We search for the biaxial strain in its plane at which the mean nearest-neighbour distance of Si3C5 (single layer) equals 1.5920 Å within 0.0010 Å, using PBEsol in Quantum ESPRESSO 7.5. Runs can only be done at -1.6, -0.8, 0, +0.8 and +1.6 %. Nothing in between is available.

At -0.8 %, the first calculation yields 1.5786 Å. We know that stretching a crystal usually moves its atoms apart. With the value so far too low, the next setting to try is +0.8 %. It gives 1.5913 Å. This meets the tolerance, which ends the search after two runs.